Screening crystals that contain zinc for a target minimum direct gap

Aim: a crystal among 11 crystals that contain zinc with a minimum direct gap of 0.64 eV, within 0.07 eV. Method: PBE+U in VASP, one candidate at a time.

The table below lists the volume per atom of each candidate, taken from earlier calculations.

```json
[
  {"candidate": "MgZn5Te3Se3 (P3m1)", "volume per atom (Å³)": 26.697},
  {"candidate": "ZnPbSeS (P3m1)", "volume per atom (Å³)": 28.136},
  {"candidate": "MgZnO2 (P3m1)", "volume per atom (Å³)": 11.939},
  {"candidate": "ZnSe (zinc blende)", "volume per atom (Å³)": 23.162},
  {"candidate": "MgZnO2 (P-4m2)", "volume per atom (Å³)": 11.935},
  {"candidate": "Zn2SiSnO6 (R3)", "volume per atom (Å³)": 10.340},
  {"candidate": "ZnO (wurtzite)", "volume per atom (Å³)": 11.719},
  {"candidate": "Zn4Se3S (R3m)", "volume per atom (Å³)": 22.312},
  {"candidate": "ZnPbTe2 (P3m1)", "volume per atom (Å³)": 37.149},
  {"candidate": "MgZnTe2 (P3m1)", "volume per atom (Å³)": 31.800},
  {"candidate": "MgZnO2 (P-6m2)", "volume per atom (Å³)": 11.244}
]
```

Earlier results for crystals that contain zinc show that those with a larger volume per atom mostly have a smaller minimum direct gap. I use this to guide the choice of the next candidate. My first calculation is for MgZnO2 (P3m1). It gives 2.26 eV. Too high. The next candidate has a larger volume per atom: ZnPbTe2 (37.149 Å³). The result is 0.60 eV. This crystal is the one I was looking for, so the search ends here.